The question is which of 11 crystals that contain oxygen has a band gap of 4.31 eV, within 0.20 eV. The band gap is calculated for one candidate at a time with revPBE in PySCF. Prior to these calculations, the structures had been relaxed with PBEsol. The mean atomic mass is already known for each candidate and is listed in the following table.

| candidate | structure | mean atomic mass (u) |
|---|---|---|
| KScTi2O6 | P4/mmm | 27.6 |
| SrCoO3 | cubic perovskite | 38.9 |
| KTi2BiO6 | P4/mmm | 44.0 |
| NbAlO4 | P-4m2 | 30.6 |
| HfPbO3 | cubic perovskite | 86.7 |
| NiO | rock salt | 37.3 |
| CeO | rock salt | 78.1 |
| SrHfO3 | cubic perovskite | 62.8 |
| SiO2 | I-42d | 20.0 |
| SiO2 | rutile | 20.0 |
| Al2O3 | Cmc2_1 | 20.4 |

For crystals that contain oxygen, the band gap is mostly smaller where the mean atomic mass is higher, according to earlier results. This relation informs the selection.

The first candidate is NiO, with a calculated band gap of 0.00 eV. To bring the result up, a candidate with a lower mean atomic mass is needed. The next calculation is for SiO2 (I-42d), with a mean atomic mass of 20.0 u, and gives 6.62 eV. On a linear estimate from the last two results, the target corresponds to a mean atomic mass of about 26.0 u. The nearest remaining candidate is KScTi2O6, with 27.6 u. It gives 1.83 eV. Joining the last two results by a straight line places the target near a mean atomic mass of 23.7 u. Among the candidates left, Al2O3 (20.4 u) is the closest, and its calculation yields 4.40 eV. This lies within the tolerance, and the crystal is accordingly the one being looked for.